This search goes through 13 crystals of space group P3 to find a density of 10.94 g/cm³, within 0.40 g/cm³. We calculate the density with PBEsol in VASP for one crystal at a time.

The known mean atomic mass of all candidates appears in the following table.

| candidate | mean atomic mass (u) |
|---|---|
| Ta3V3C2N | 81.52 |
| Ca3Ag3As2P | 69.41 |
| Ta3Nb3CN2 | 95.73 |
| Si2GeSnO8 | 31.29 |
| Ta3NbCr2N6 | 68.65 |
| Zr2HfW3N6 | 83.04 |
| Si6GeSn3C2 | 51.77 |
| AlGa4InN6 | 42.06 |
| Na2PBrO8 | 23.74 |
| YGaIn4N6 | 58.50 |
| KNaTeO3 | 39.61 |
| Cr3Ag2TeSe4S2 | 73.28 |
| ZrHf4Ta5Si6 | 117.40 |

Earlier results for crystals of space group P3 show that those with a higher mean atomic mass mostly have a higher density, and this guides the choice of the next candidate. The search starts with Ta3Nb3CN2, whose density comes out as 11.96 g/cm³. Since the value is too high, we choose Zr2HfW3N6, with a lower mean atomic mass of 83.04 u. The calculation gives 12.09 g/cm³. The value for Zr2HfW3N6 moves the wrong way. Clearly the mean atomic mass is not all that counts. A lower mean atomic mass should bring the value down, so we try Ca3Ag3As2P (69.41 u) and find 5.72 g/cm³. A linear estimate from the last two results points to a mean atomic mass near 80.58 u. The closest remaining candidate is Ta3V3C2N (81.52 u), which yields 11.27 g/cm³. This crystal is therefore the one the search looks for.